Pressure needed for a given maximum zone-centre phonon frequency without LO shift in GeTe (R3m)

Target for GeTe (R3m): maximum zone-centre phonon frequency without LO shift of 93.2 cm⁻¹, tolerance 1.0 cm⁻¹. The setting varied is pressure. Calculations use PBEsol in GPAW. The grid of settings is fixed at 0, 1.5, 3 and 6 GPa, so every run has to use one of these.

At 0 GPa the result is 122.3 cm⁻¹. Too high on the first run, which already used an extreme setting. The search can only continue on the opposite side. 1.5 GPa gives 115.4 cm⁻¹. Straight-line estimate: 6.3 GPa. Next run at 6 GPa, the nearest available, returns 92.7 cm⁻¹. Close enough to the target of 93.2 cm⁻¹. Search finished.